From a set of 11 crystals that contain indium, a crystal with a minimum direct gap of 1.93 eV (tolerance 0.07 eV) is sought. The calculations are carried out with PBE in FLEUR, for one candidate at a time. For all candidates, the mean atomic mass is available in advance, as shown below.

```
candidate  structure  mean atomic mass (u)
InAlSb2         P3m1                    96
KInF4          I-4m2                    38
Y2Sc3InN6       C2/m                    43
Sc2AlInN4       P3m1                    36
AlInAs2        P-4m2                    73
Al2InAsP2       P3m1                    51
Al3In2N5        R-3m                    38
InAgBr2        P-3m1                    96
YIn3N4          C2/m                    61
InHF2         P4/mmm                    38
GaIn2P3         P3m1                    65
```

The search is guided by earlier results for crystals that contain indium: in these, a higher mean atomic mass is mostly accompanied by a smaller minimum direct gap. Calculated first, GaIn2P3 gives a minimum direct gap of 0.43 eV. This lies below the target. With its lower mean atomic mass of 36 u, Sc2AlInN4 is calculated next and gives 1.93 eV. This lies within the tolerance around the target of 1.93 eV, so this crystal is the one sought. The search required two runs.